The question was at which biaxial strain in the (0001) plane the volume per atom of ZnS (wurtzite) would reach 19.407 Å³, within 0.030 Å³. Calculations with PBEsol in GPAW 26.7.0 were used to answer it. Only the settings 0, +0.75, +1.5 and +2.25 % were open to calculation.

At 0 %, the first calculation yielded 19.207 Å³. So far the result had been too low. It is known that stretching a crystal usually gives it more volume. The search therefore moved to +0.75 %, and this gave 19.407 Å³. With this value inside the tolerance, the search was complete after two runs.